At what strain along [0001] under uniaxial stress does the uniaxial stress of Sc2AlN3 (P-3m1) come to -7.408 GPa? A result within 0.700 GPa is accepted, and each run is made with PBEsol in VASP. The settings at which a calculation may be performed are restricted to -1.6, -0.8, +0.8 and +1.6 %.

A starting value of 3.598 GPa is obtained at +0.8 %. It is known that more stretching needs more tensile stress. With the current value too high, the setting is therefore moved to -1.6 %, and -7.177 GPa is obtained. The result agrees with the target within the tolerance, so the search is stopped after two runs.